To find which of 10 point defects in crystals that contain selenium reaches a change in volume per atom of 2.537 % within 0.100 %, the candidates are calculated in turn with PET-OMat-S+D3(BJ) in UPET 0.3.1. For each candidate, the distance to the site's neighbours is already known from previous calculations and is listed below.

| candidate | crystal structure | defect | mean distance to neighbours (Å) |
|---|---|---|---|
| W2SeS3 | P3m1 | 16.7% Cl | 2.57 |
| GaSe | P6_3/mmc | Fe-doped, cell of 32 atoms | 2.41 |
| Ga4TeSeS2 | P3m1 | Br-doped, cell of 32 atoms | 2.61 |
| Mo4Te2SeS5 | P3m1 | 25% Bi | 2.71 |
| WMoSe4 | P-6m2 | Re-doped, cell of 24 atoms | 2.52 |
| SbSeI | Pnma | As-doped, cell of 24 atoms | 2.72 |
| TiSnSeS3 | P3m1 | 5.56% Bi | 3.00 |
| WMoTe2Se2 | P-6m2 | 12.5% Bi, +1.2% biaxial strain in the (0001) plane | 2.86 |
| SnSeS | Pm | 12.5% I | 3.04 |
| ZrHf3Se3S5 | Cm | V-doped, cell of 24 atoms | 2.47 |

Earlier results for point defects in crystals that contain selenium show that those with a larger distance to the site's neighbours mostly have a larger change in volume per atom. The next candidate is chosen with this in mind. For the first candidate, W2SeS3 with 16.7% Cl, the calculation gives 0.284 %. The result is below the target. The search therefore moves to a crystal with a larger distance to the site's neighbours, As-doped SbSeI (2.72 Å), which gives -0.783 %. With As-doped SbSeI, the result moved away from the target instead of toward it. The distance to the site's neighbours is a useful guide but not a complete one, and the search continues. Because the value is too low, the search turns to TiSnSeS3 with 5.56% Bi, which has a larger distance to the site's neighbours (3.00 Å). The calculation gives 1.049 %. Since the value is too low, a candidate with a larger distance to the site's neighbours is chosen next. This is SnSeS with 12.5% I, whose distance to the site's neighbours is 3.04 Å, and its result is 2.496 %. That meets the target of 2.537 % within the tolerance, and the search stops after four runs.